Which biaxial strain in the (110) plane gives SrTaO3 (cubic perovskite) the volume per atom we want?

I want the volume per atom of SrTaO3 (cubic perovskite) to come to 13.669 Å³, within 0.030 Å³, and I search for the biaxial strain in the (110) plane that achieves this with AM05 calculations in VASP. For this exercise, runs are possible at 0, +1.5, +3 and +4.5 % only.

I start at +3 % and get 13.446 Å³.

With the value too low, I look at what we know: stretching a crystal usually gives it more volume. This points me to +4.5 %, and that run gives 13.667 Å³.

This is within the tolerance of the target, so I stop here after two runs.